The task is to find the strain along [0001] under uniaxial stress that gives Zr2HfN3 (P-3m1) a density of 9.296 g/cm³. The result may differ from the target by 0.006 g/cm³. Each run uses PBE in VASP. The available settings are limited to 0, +0.75, +1.5 and +2.25 %.

A first calculation at 0 % yields 9.307 g/cm³. The last value was too high. It is known that stretching a crystal usually lowers its density. We therefore try +1.5 %. With this setting the result is 9.250 g/cm³. One result is above the target and one below, at 0 % and +1.5 %. The next run uses +0.75 %, a setting between them. The result is 9.278 g/cm³. The search ends without a match. The target 9.296 g/cm³ falls between the results of the neighbouring settings 0 % and +0.75 %. Neither lies within the tolerance. The best of the two is 0 %, at 9.307 g/cm³. Interpolating linearly, the target would be reached near +0.28 %.